Which of the films that contain oxygen had the wanted electron affinity

We looked among 10 films that contain oxygen for one whose electron affinity came to 6.2 eV, within 0.1 eV, calculating one candidate after another with LDA in SIESTA 5.4.2.

Below are the candidates together with their band gap, as found in earlier calculations.

\begin{tabular}{lrrr}
\hline
candidate & crystal structure & film & band gap (eV) \\
\hline
TaVO5(010) & P2\_1/m & 7.4 Å & 1.602 \\
HfO2(010) & P2\_1/c & 10.4 Å & 2.186 \\
SnO2(001) & rutile & 4.8 Å & 0.253 \\
Ag2O(111) & Pn-3m & 10.7 Å & 0.454 \\
ScInCdO4(11-20) & R3m & 3.4 Å & 2.062 \\
ZnSiO3(100) & C2/m & 5.9 Å & 2.999 \\
ZnO(100) & P4\_2/mnm & 5.5 Å & 1.770 \\
Ca4SbPO(100) & I4mm & 9.1 Å & 0.635 \\
HfSO(001) & P2\_13 & 5.6 Å & 2.499 \\
Mg3Zn2O5(110) & – & 7 Å, Zn at the surface & 1.030 \\
\hline
\end{tabular}

Among films that contain oxygen, a larger band gap had mostly gone together with a smaller electron affinity in earlier results. The search made use of this.

1. Ag2O(111) was calculated first. Its electron affinity came to 4.8 eV.
2. Too low, and the search moved to a smaller band gap, choosing SnO2(001) (0.253 eV), which gave 6.1 eV.

The match was close enough to 6.2 eV, and the search among the crystals ended with this one.